## Finding the strain along [001] under uniaxial stress that gives Ag3Sn (Pmmn) a chosen mean nearest-neighbour distance

The question is which strain along [001] under uniaxial stress gives Ag3Sn (Pmmn) a mean nearest-neighbour distance of 2.968 Å, with a tolerance of 0.002 Å. Runs with PBE in VASP settle it. Our calculations admit no settings other than -1.6, -0.8, 0, +0.8 and +1.6 %.

The search opens with a run at 0 %. It yields 2.980 Å.
The value so far is too high. Since stretching a crystal usually moves its atoms apart, the next run moves to −1.6 %, which gives 2.958 Å.
A straight line through the two latest runs meets the target near −0.87 %. The closest setting on offer is −0.8 %. It returns 2.969 Å.
This lies within the tolerance, and the search ends after three runs.